Finding the biaxial strain in the (0001) plane that gives Ni4Si3Ge (R3) the wanted volume per atom

The aim is to locate the biaxial strain in the (0001) plane for which Ni4Si3Ge (R3) has a volume per atom of 11.84 Å³, accurate to 0.02 Å³, and unnamed-code calculations at the PBE level serve this purpose. It should be kept in mind that the available settings are limited to -3.6, -2.4, -1.2 and 0 %.

At 0 %, the initial calculation yields 11.97 Å³.

The result so far was too high, and since stretching a crystal usually gives it more volume, the next run used −1.2 %, which gave 11.84 Å³. This value is within the tolerance of the target, so no further runs were needed, and the search was complete after two runs.